### Finding the share of Al replaced by Sc that gives GaAl3N4 (Pm) a chosen lattice parameter c

In this search, the setting that changes is the share of Al replaced by Sc, and the goal is a lattice parameter c of 5.4844 Å for GaAl3N4 (Pm), within 0.0400 Å. All runs use PBE in Quantum ESPRESSO 7.5. It helps to keep in mind that the calculations cover just 0, 33.3, 66.7 and 100 %, and nothing beyond these settings.

A first calculation at 100 % yields 6.3539 Å. The first run already used a setting at one end of the available range, and its result came out too high. That leaves only settings on one side to try, so the next run uses 33.3 %. It gives 5.6954 Å. Following a straight line through the latest two runs leads to roughly 12 %. At 0 %, the closest setting, the value is 5.4580 Å. The value now falls within the accepted range around the target, so the search is complete after three runs.